Search for a target maximum atomic spin moment among crystals of three elements

Question: which of the 10 crystals of three elements has a maximum atomic spin moment of 4.409 μB, within 0.200 μB? I calculate the maximum atomic spin moment with PBE+D3(BJ) in the unnamed plane-wave code, one candidate at a time. The volume per atom of every candidate is known from earlier calculations. I list them here.

| candidate | structure | volume per atom (Å³) |
|---|---|---|
| Zn3Cu5O8 | P4mm | 12.227 |
| MnPbI4 | R-3m | 36.543 |
| VSnS4 | P3m1 | 19.892 |
| TiReS4 | P-6m2 | 17.631 |
| Cr2MoS6 | C2/m | 16.146 |
| ReMo3S8 | P-6m2 | 17.170 |
| MnBi2Te4 | R-3m | 30.534 |
| V3ReS8 | Pmm2 | 16.468 |
| LaCeTe6 | Amm2 | 30.495 |
| ReW3Se8 | P-6m2 | 19.716 |

I go by a trend from earlier results for crystals of three elements: the ones with a larger volume per atom mostly also have a larger maximum atomic spin moment. First candidate: Zn3Cu5O8. Its maximum atomic spin moment comes out as 0.132 μB. Since the value is too low, I pick MnBi2Te4, whose volume per atom is larger at 30.534 Å³. Result: 4.250 μB. This crystal meets the target of 4.409 μB, and the search is over.